### Matching a prescribed band gap within a set of crystals of space group Cc

The question is which of 12 crystals of space group Cc has a band gap of 1.115 eV, within 0.200 eV. I calculate the band gap for one candidate at a time with LAK in VASP. All structures used here had first been relaxed with PBEsol. The mean atomic mass is already known for each candidate:

| candidate | mean atomic mass (u) |
|---|---|
| LiAgSe3C | 61 |
| SiGeN2O | 29 |
| Ge2SiN4 | 33 |
| GaIn2As3 | 87 |
| Hg2SeS | 128 |
| BaPCl | 68 |
| Zn4Te3S | 85 |
| GaIn2Sb3 | 111 |
| Si2GeN4 | 26 |
| TiSiN2O | 24 |
| Al2GaSb3 | 81 |
| Ga2Se3 | 75 |

Guide for the search: among crystals of space group Cc, earlier results show that a higher mean atomic mass mostly comes with a smaller band gap.

Run 1: Si2GeN4, with a band gap of 4.473 eV.

With the result above the target, I go to a higher mean atomic mass and calculate GaIn2Sb3 (111 u). It gives 0.441 eV.

A straight line through the last two results puts the target at a mean atomic mass of about 97 u. Among the remaining candidates, GaIn2As3 comes nearest (87 u). It gives 0.800 eV.

Linear estimate from the last two results: the target at a mean atomic mass near 66 u. The closest remaining candidate is BaPCl, with 68 u, and it yields 1.170 eV.

The result is close enough to 1.115 eV, so this crystal is my answer.